## Which biaxial strain in the (001) plane gives BiCl3 (ReO3 type) the in-plane stress I wanted

I wanted to find the biaxial strain in the (001) plane at which BiCl3 (ReO3 type) has an in-plane stress of -1.179 GPa, give or take 0.200 GPa, and used PBEsol in Quantum ESPRESSO to get there. I can only run the calculations at -2, -1, +1 and +2 %, so the answer has to come from one of those settings.

My first run was at +1 %, which gives 0.936 GPa.

The result so far is too high, and more stretching needs more tensile stress. That points to -2 %, and the run there gave -2.274 GPa.

Linearly, the last two runs point to about -1.0 %. I used -1 %, the nearest available setting, which comes out at -1.066 GPa.

That is within the tolerance, so I stopped there.